### Determination of the shear strain between [001] and [010] that gives Fe4CoNiPt2 (Amm2) a specified mean nearest-neighbour distance

To establish the shear strain between [001] and [010] that gives Fe4CoNiPt2 (Amm2) a mean nearest-neighbour distance of 2.4395 Å, within 0.0010 Å, a series of PET-OMat-S calculations is run in UPET 0.3.1. Calculations are available only at 0, +1.8, +3.6 and +5.4 %.

At 0 %, the starting point, the calculation gives 2.4536 Å. A value that is too high at the very edge of the range leaves only one direction open. Accordingly, +1.8 % is tried next, with a result of 2.4476 Å. A linear estimate from the last two runs places the target at about +4.2 %. The run is made at +3.6 %, the nearest available setting, and gives 2.4394 Å. This is within the tolerance of the target, and the search ends here.

All runs are listed in the following table in the order of their execution.

```
strain (%)  mean nearest-neighbour distance (Å)
0                                        2.4536
1.8                                      2.4476
3.6                                      2.4394
```